Task: among 12 crystals of space group P4/mmm, find one with a volume per atom of 10.108 Å³, within 0.200 Å³. Method: PW91. Program: VASP. One candidate per run. The mean atomic mass is already known for each candidate:

```json
[
  {"candidate": "PtIr", "mean atomic mass (u)": 194},
  {"candidate": "NbRu", "mean atomic mass (u)": 97},
  {"candidate": "ScAlN2", "mean atomic mass (u)": 25},
  {"candidate": "CaCdO2", "mean atomic mass (u)": 46},
  {"candidate": "NiCu2Hg", "mean atomic mass (u)": 97},
  {"candidate": "TiAl2Rh", "mean atomic mass (u)": 51},
  {"candidate": "HfTiN2", "mean atomic mass (u)": 64},
  {"candidate": "AuPt", "mean atomic mass (u)": 196},
  {"candidate": "TiNbPb2O6", "mean atomic mass (u)": 65},
  {"candidate": "PbBi", "mean atomic mass (u)": 208},
  {"candidate": "K2NbSbO6", "mean atomic mass (u)": 39},
  {"candidate": "Co3Pd", "mean atomic mass (u)": 71}
]
```

Earlier data on crystals of space group P4/mmm: mean atomic mass and volume per atom mostly rise together. So a higher mean atomic mass points to a larger volume per atom. This guides the selection. The first candidate, K2NbSbO6, gives 12.992 Å³. The result is too high. Next is a crystal with a lower mean atomic mass: ScAlN2, with 25 u. It gives 10.189 Å³. This is the crystal we were looking for. No further candidate is needed.